**A worked search: effective electron mass across crystals that contain cadmium**

Here we search among crystals. There are 11 crystals that contain cadmium to choose from. We want an effective electron mass of 0.54 mₑ (within 0.01 mₑ). Each calculation uses Quantum ESPRESSO with r2SCAN and covers one candidate. Before these calculations, each structure was relaxed with PBEsol.

Before we start, here is the minimum direct gap of each candidate, taken from earlier calculations.

```
candidate,minimum direct gap (eV)
CaZn2Cd3S6 (P3m1),1.872
MgZn2Cd3S6 (P3m1),1.880
ZnCd2S3 (P3m1),1.635
CsCdF3 (cubic perovskite),5.252
CdZnS2 (P-4m2),1.891
CdS (wurtzite),1.524
MgCdHgS3 (P3m1),1.016
CdCO3 (R-3c),4.175
CaCd2P2 (P-3m1),1.288
MgCd2S3 (P3m1),1.973
CdS (zinc blende),1.435
```

For crystals that contain cadmium, past results show a trend. When the minimum direct gap is larger, the effective electron mass is mostly larger as well. We let this guide the search.

The first candidate is CaCd2P2. Its effective electron mass comes out at 0.16 mₑ. Since the value is too low, a crystal with a larger minimum direct gap is chosen next. This is CdCO3, with 4.175 eV, and it gives 0.54 mₑ. So this is the crystal that matches the target of 0.54 mₑ. The search ends.